Finding the biaxial strain in the (001) plane that gives HfO2 (P4_2/nmc) the wanted mean nearest-neighbour distance

Goal: find the biaxial strain in the (001) plane at which HfO2 (P4_2/nmc) has a mean nearest-neighbour distance of 2.0380 Å, give or take 0.0020 Å. Method: MACE-MPA-0 in MACE. Calculations were possible at -3.6, -2.4, -1.2 and 0 %, and at no other settings.

Starting point 0 %, result 2.0621 Å. The value so far is too high. Since stretching a crystal usually moves its atoms apart, the next run goes to -2.4 %, which gives 2.0385 Å. That meets the target of 2.0380 Å within the tolerance. The search is finished.